Finding the biaxial strain in the (100) plane that gives SiSn2CO8 (C2) the wanted effective electron mass

We looked for the biaxial strain in the (100) plane at which the effective electron mass of SiSn2CO8 (C2) comes to 0.670 mₑ, give or take 0.004 mₑ. All runs were done with PBEsol+D3(BJ) in GPAW 26.7.0. For the structures, we relied on a prior relaxation with PBE. The available runs cover 0, +1, +2 and +3 %, and nothing in between or beyond.

At 0 %, the first result is 0.617 mₑ. At the end of the range, the first run gave a value that is too low. That leaves settings on one side only. Next is +1 %, which gives 0.641 mₑ. A straight line through the last two runs reaches the target at about +2.2 %. The nearest available setting is +2 %, which gives 0.668 mₑ. This lands within the tolerance around the target of 0.670 mₑ, so no further runs are needed.